Among 10 crystals of space group P-4m2 that contain carbon, we look for a maximum zone-centre phonon frequency without LO shift of 566.4 cm⁻¹ within 10.0 cm⁻¹, computing each candidate with PBEsol in the unnamed plane-wave code. The table below lists the volume per atom of each candidate from earlier calculations.

```
candidate    volume per atom (Å³)
Si2GeC                       14.9
GePb4C3                      21.5
Si3C                         14.6
WGeC2                        12.7
GeSn4C3                      18.6
Mn3In2Re3C2                  13.0
GeSn2C                       21.6
VWC2                         11.9
TaNbC2                       13.8
GePb2C                       24.7
```

Among crystals of space group P-4m2 that contain carbon, a larger volume per atom has mostly gone together with a lower maximum zone-centre phonon frequency without LO shift in earlier results, and the search makes use of this.

The search opens with WGeC2. Its maximum zone-centre phonon frequency without LO shift is 667.4 cm⁻¹.

Since the result is too high, we go to a larger volume per atom: GeSn4C3, at 18.6 Å³, gives 564.0 cm⁻¹.

With its value inside the tolerance around the target of 566.4 cm⁻¹, this crystal completes the search after two runs.